I wanted to find the share of Si replaced by Ge at which SiC (zinc blende) has a bulk modulus of 194.32 GPa, give or take 2.00 GPa, and used PBEsol in VASP to get there. I can only run the calculations at 0, 25, 50, 75 and 100 %, so the answer has to come from one of those settings.

I started at 100 % and got 185.92 GPa. A run at one limit of the range gave a value that is too low. The search can only move inward from there. Next comes 50 %, with a result of 203.63 GPa. The straight line through the last two results hits the target around 76 %. The closest setting is 75 %, and that gives 195.06 GPa. This is close enough to 194.32 GPa, so no further runs were needed.

Here are all the runs I just described, in the order I made them:

| share replaced (%) | bulk modulus (GPa) |
|---|---|
| 100 | 185.92 |
| 50 | 203.63 |
| 75 | 195.06 |